Searching films that contain beryllium for a chosen ionisation energy

In this example we search 14 films that contain beryllium for one with an ionisation energy of 6.40 eV, within 0.08 eV. Each candidate's ionisation energy is calculated in turn with PBEsol in Quantum ESPRESSO 7.5.

Before we begin, it helps to look at the band gap of each candidate, known from earlier calculations.

\begin{tabular}{lrrr}
\hline
candidate & crystal structure & film & band gap (eV) \\
\hline
ZnBeGeSnP4(100) & I-4 & 13.5 Å & 0.2 \\
BeCdSeS(11-20) & R3m & 3.9 Å & 2.8 \\
K2Be2AsP(11-20) & P-6m2 & 7.6 Å & 1.5 \\
ZnBeTeS(010) & Cm & 3.9 Å & 3.0 \\
ZnBeO2(110) & I-42d & 4.5 Å & 2.8 \\
Zn2BeS3(11-20) & P3m1 & 3.7 Å & 3.4 \\
Be2Cd3TeS4(100) & I-4m2 & 3.9 Å & 1.3 \\
Be3Te2O(110) & – & 12 Å, O at the surface & 0.6 \\
BeO(001) & P4\_2/mnm & 10.8 Å & 5.5 \\
Mg2ZnBeO4(110) & – & 8 Å, Be at the surface & 2.6 \\
ZnBeHgTe3(010) & Cm & 4.3 Å & 1.9 \\
Mg2Be4P3N(010) & Cm & 7.0 Å & 1.4 \\
MgBeO2(11-20) & P3m1 & 13.5 Å & 3.5 \\
BeGeAs2(11-20) & R3m & 3.8 Å & 0.9 \\
\hline
\end{tabular}

A helpful pattern from earlier results on films that contain beryllium is that a larger band gap usually comes with a higher ionisation energy. We follow it when choosing. The search starts with K2Be2AsP(11-20), for which we obtain 3.77 eV. That is too low, so we pick a crystal with a larger band gap: BeO(001), whose band gap is 5.5 eV. It gives 7.05 eV. Too high. Following the rule of thumb, we move to a smaller band gap and try Zn2BeS3(11-20) (3.4 eV), which gives 6.38 eV. This is within the tolerance, so this crystal is the one we were looking for.